# Finding the biaxial strain in the (0001) plane that gives WMoN2 (P6_3/mmc) the mean nearest-neighbour distance we want

The question was at which biaxial strain in the (0001) plane the mean nearest-neighbour distance of WMoN2 (P6_3/mmc) reaches 2.159 Å, within 0.001 Å. I answered it with PET-MAD-S 1.6 calculations in UPET. Only -1.6, -0.8, 0, +0.8 and +1.6 % are available as settings for these runs.

The run at 0 % came first, with 2.171 Å. With the current value too high, and given that stretching a crystal usually moves its atoms apart, the sensible next step was -0.8 %. It produced 2.165 Å. The last two runs, joined by a straight line, point to roughly -1.60 %. I used -1.6 %, the closest available, and it gave 2.159 Å. With that, the target of 2.159 Å is met within the tolerance, and the search is done.

I have put every run mentioned above into the table below, listed in the order they were carried out.

| strain (%) | mean nearest-neighbour distance (Å) |
|---|---|
| 0 | 2.171 |
| -0.8 | 2.165 |
| -1.6 | 2.159 |